Question: at which strain along [110] under uniaxial stress does the volume per atom of CoMo2 (I4/mcm) reach 14.181 Å³, within 0.007 Å³? Calculations with EAM in LAMMPS answer it. The set of possible settings is fixed. It consists of -2.25, -1.5, -0.75 and 0 %.

First run: 0 %, giving 14.319 Å³. Because stretching a crystal usually gives it more volume and the current value is too high, the next setting to try is −1.5 %. This yields 14.226 Å³. From the last two runs, a straight line puts the target at about −2.23 %. At −2.25 % the value is 14.181 Å³. The result is close enough to the target 14.181 Å³. No further run is needed.